### Finding the biaxial strain in the (100) plane that gives SrRuO3 (C2/m) the wanted in-plane stress

Question: at which biaxial strain in the (100) plane does SrRuO3 (C2/m) reach an in-plane stress of 0.497 GPa, to within 0.200 GPa? The answer comes from MACE-MPA-0 calculations run in MACE. Runs exist for -2, -1, +1 and +2 % and for no other settings.

The search begins at -2 %, with a result of -1.688 GPa. The value so far is too low. Since more stretching needs more tensile stress, the next setting to try is -1 %, which gives -0.663 GPa. From the last two runs, a linear estimate gives roughly +0.1 %. The next run is at +1 %, the nearest available, and gives 0.625 GPa. This is close enough to the target of 0.497 GPa, and the search ends after three runs.

Here are all the runs described above, in the order they were made.

```
strain (%),in-plane stress (GPa)
-2,-1.688
-1,-0.663
1,0.625
```